We want to know at which pressure the density of TaNbTe2SeS (P3m1) comes to 7.727 g/cm³, allowing 0.050 g/cm³ either way. rev-vdW-DF2 calculations in VASP will tell us. The available runs cover 0, 2, 4 and 8 GPa, and no other settings.

The first run, at 0 GPa, gives 7.424 g/cm³.

The current value is too low. We know that pressure raises the density. That points to 4 GPa as the next setting, and it gives 8.021 g/cm³.

A straight line through the last two runs reaches the target at about 2.0 GPa. The nearest available setting is 2 GPa, which gives 7.760 g/cm³.

That is close enough to the target of 7.727 g/cm³, and we stop after three runs.

For reference, the following table collects every run from this section in the order they were done.

| pressure (GPa) | density (g/cm³) |
|---|---|
| 0 | 7.424 |
| 4 | 8.021 |
| 2 | 7.760 |